### How to set the biaxial strain in the (001) plane so that MgIr2O4 (spinel) reaches a chosen maximum zone-centre phonon frequency without LO shift

To find the biaxial strain in the (001) plane that brings the maximum zone-centre phonon frequency without LO shift of MgIr2O4 (spinel) to 599 cm⁻¹ (within 2 cm⁻¹), I ran a series of PET-OMAD-S calculations with UPET. Only the following settings are available for the runs: 0, +1, +2 and +3 %.

The first run, at 0 %, gives 608 cm⁻¹.

Too high on the first try, and that try was already at one end of the range. So the remaining candidates all lie on one side, and the next run uses +1 %, giving 598 cm⁻¹.

That is within the tolerance, so the search stops here.

Interpolated between the runs, the setting for exactly 599 cm⁻¹ is about +0.90 %.